# Setting strain along [11-20] under uniaxial stress for a target minimum direct gap in MoSeS (R3m)

This entry seeks the strain along [11-20] under uniaxial stress at which MoSeS (R3m) has a minimum direct gap of 1.57 eV. A deviation of 0.01 eV is accepted. The runs use LDA (VWN) in FLEUR. These calculations start from structures relaxed with PBE+D3(BJ). Each run must use one of the settings -2, -1, 0, +1 and +2 %.

At 0 % the result is 1.67 eV. This is too high. One run does not show which way to go. A second run at -1 % gives 1.70 eV. The last step went the wrong way. The next run is on the other side, at +1 %. It gives 1.62 eV. A straight line through the last two runs reaches the target at about +2.3 %. The nearest available setting is +2 %. It gives 1.57 eV. This value counts as a match for the target of 1.57 eV. The search ends here.